## Search over biaxial strain in the (110) plane for a wanted strain normal to the plane of Si3N4 (Fd-3m)

Sought: the biaxial strain in the (110) plane at which Si3N4 (Fd-3m) has a strain normal to the plane of 0.27 %, within 0.05 %. Calculations with PBEsol in VASP. Of all settings, only -1.6, -0.8, +0.8 and +1.6 % can be used for runs.

The first run, at +1.6 %, gives -0.47 %. +0.8 % comes next, because the value is too low and a crystal that is stretched in a plane usually gets thinner across it. It yields -0.25 %. The last two runs, joined by a straight line, put the target near -1.09 %. At -0.8 %, the closest setting available: 0.27 %. The search is complete after three runs, as this result lies within tolerance.